The question considered here is which of 13 crystals that contain hafnium has a formation energy of -3.3203 eV/atom, within 0.1000 eV/atom. The formation energy is calculated for one candidate at a time with MACE-MPA-0 in MACE.

Previous calculations have established the mean nearest-neighbour distance of all candidates. The values are collected in the table that follows.

| candidate | structure | mean nearest-neighbour distance (Å) |
|---|---|---|
| HfNbO4 | I4_1/amd | 2.1897 |
| Zr2HfSiO8 | Cmm2 | 1.9429 |
| Hf4VC5 | I4/mmm | 2.2148 |
| HfSiO4 | F-43m | 1.6833 |
| Zr4HfN5 | C2/m | 2.2663 |
| HfNb4VN6 | P3m1 | 2.1811 |
| Hf2SiC | Pmc2_1 | 2.3016 |
| Hf3Nb3Si2 | R32 | 2.6641 |
| Hf3TiO8 | Amm2 | 1.9980 |
| ZrHfS4 | R-3m | 2.5815 |
| SrMgHfTiO6 | Pmmm | 2.1356 |
| Hf3NbO8 | I-42m | 2.0214 |
| HfCdO3 | cubic perovskite | 2.2141 |

The selection is guided by a trend found earlier for crystals that contain hafnium: those with a larger mean nearest-neighbour distance tend to have a higher formation energy.

Starting with Hf3TiO8, one obtains a formation energy of -3.5088 eV/atom.

As the result falls short of the target, the next candidate should have a larger mean nearest-neighbour distance. Hf3NbO8, with 2.0214 Å, gives -3.4070 eV/atom.

This crystal is the one sought, and the search concludes after two runs.